### Finding the pressure that gives InF3 (R-3c) a chosen minimum optical phonon frequency

At what pressure does the minimum optical phonon frequency of InF3 (R-3c) reach 87.6 cm⁻¹, within 4.0 cm⁻¹? We answer this with calculations using r2SCAN in VASP. Only the following settings are available for runs: 0, 5, 10 and 15 GPa.

The run at 15 GPa comes first and gives 43.1 cm⁻¹. An initial calculation at the limit of the range gave a value below the target. Only settings in one direction are therefore left, and 5 GPa follows with 90.0 cm⁻¹.

This meets the target: at 5 GPa the value is 90.0 cm⁻¹, after two runs. For the exact value of 87.6 cm⁻¹, interpolation between the runs gives a setting of about 5.51 GPa.